## The density of FeNi3 (I4/mmm) as the biaxial strain in the (001) plane is varied

The task is to find the biaxial strain in the (001) plane at which FeNi3 (I4/mmm) has a density of 8.88 g/cm³, to within 0.01 g/cm³, using calculations with CHGNet 0.3.0 in the chgnet package. The calculations in this exercise can only be run at the following settings: -2.4, -1.2, 0, +1.2 and +2.4 %.

As a starting point we take 0 %, and the result is 8.79 g/cm³. Since the value is too low and stretching a crystal usually lowers its density, there is no need to test settings on the other side. The next run, at −1.2 %, produces 8.86 g/cm³. The last step went in the right direction but not far enough, so we go on to −2.4 %, which gives 8.93 g/cm³. No available setting meets the target of 8.88 g/cm³. It lies between the results for the neighbouring settings −2.4 % and −1.2 %, yet both miss it by more than the tolerance allows. Of these, −1.2 % comes closest with 8.86 g/cm³, while linear interpolation between them places the target at roughly −1.5 %.

For reference, all of these runs are collected in the following table in the order they were made.

| strain (%) | density (g/cm³) |
|---|---|
| 0 | 8.79 |
| −1.2 | 8.86 |
| −2.4 | 8.93 |